**Finding the biaxial strain in the (001) plane that gives CdTe (zinc blende) a set band gap**

The task: find the biaxial strain in the (001) plane that gives CdTe (zinc blende) a band gap of 1.347 eV, within 0.006 eV. We calculate with HSE06@PBE in GPAW. PBEsol provides the relaxed structures. The calculations here start from them. We restrict the search to the settings we can compute, which are 0, +0.5, +1 and +1.5 %.

We start at +1 %. The result is 1.384 eV.

Too high. To find the direction we need a second point. At +1.5 % the result is 1.347 eV. This is close enough. We end the search here.